The biaxial strain in the (0001) plane is sought at which the Fermi velocity of BaGaAg2 (R-3m) comes to 5.339 ×10⁵ m/s (tolerance 0.020 ×10⁵ m/s). Method: PBE+D4 in VASP. The crystal structures were relaxed beforehand with PBEsol. Runs can be made at 0, +0.5, +1 and +1.5 % only.

At 0 %: 5.580 ×10⁵ m/s. Since the first run, at an end setting, already gave a value that is too high, only one side is left. Next: +1 %, giving 5.346 ×10⁵ m/s. This lies within the tolerance. Done after two runs.